### A search among crystals that contain arsenic for a chosen longitudinal speed of sound

Using MACE-MPA-0 in MACE, we calculate the longitudinal speed of sound of 13 crystals that contain arsenic one by one until a value of 4.4 km/s, within 0.1 km/s, is found.

Before the search begins, the mean atomic mass is known for all candidates. The values are listed below.

```
candidate              mean atomic mass (u)
HfIrAs (half-Heusler)                148.54
VMoGe3As (Cm)                         73.28
Tl3AsSeS2 (Cm)                       118.74
FeAgAs (P4/nmm)                       79.55
Mg2AuAs (Heusler)                     80.13
Al4Bi3AsO12 (R3m)                     50.09
Zr5As3C2 (R-3m)                       70.49
Na3AsH6O7 (R3)                        15.41
Hf3Ru3BiAs2 (P3)                     133.06
InBAsP (Pmn2_1)                       57.88
Li3InMo2As2O14 (P-1)                  31.88
In3BiAsP (Pm)                        109.89
BaBiAsO6 (P312)                       57.47
```

For crystals that contain arsenic, earlier results indicate that the longitudinal speed of sound is mostly lower where the mean atomic mass is higher. The choice of candidates follows this trend. The first candidate is Al4Bi3AsO12. Its longitudinal speed of sound is 4.8 km/s. This is too high, so the next candidate should have a higher mean atomic mass. We take InBAsP, with a mean atomic mass of 57.88 u, and obtain 4.6 km/s. We are above the target, so a crystal with a higher mean atomic mass comes next. For Zr5As3C2, with 70.49 u, the value is 6.2 km/s. Contrary to the rule of thumb, Zr5As3C2 takes us further from the target. The mean atomic mass evidently does not decide the matter alone, and we continue. Since the value is too high, we choose Hf3Ru3BiAs2, which has a higher mean atomic mass of 133.06 u. The calculation yields 4.5 km/s. With this value inside the tolerance, the search is complete after four runs, and this crystal is the one sought.